The aim was to find which of 12 crystals of space group P4/mmm had a transverse speed of sound of 3.260 km/s, within 0.100 km/s. The transverse speed of sound was calculated with PET-OMAD-S in UPET, one candidate at a time.

The known values of mean atomic mass for the candidates were:

| candidate | mean atomic mass (u) |
|---|---|
| Ca6SbPCl6 | 43 |
| LiBi | 108 |
| HfWSi2 | 105 |
| Ti2NbAl5 | 40 |
| Ca2AsH | 39 |
| AgPt | 151 |
| ScInN2 | 47 |
| TaNbN2 | 75 |
| LaMg4Si3 | 40 |
| HfTaC2 | 96 |
| NbMo | 94 |
| InAg6Au | 120 |

Since earlier results for crystals of space group P4/mmm had mostly paired a higher mean atomic mass with a lower transverse speed of sound, this relation was used to pick the next candidate. Calculation began with LiBi, whose transverse speed of sound came out at 1.392 km/s. A result that low called for a lower mean atomic mass. The next candidate, Ca2AsH, with a mean atomic mass of 39 u, gave 3.249 km/s. This crystal met the tolerance, and the search stopped after two runs.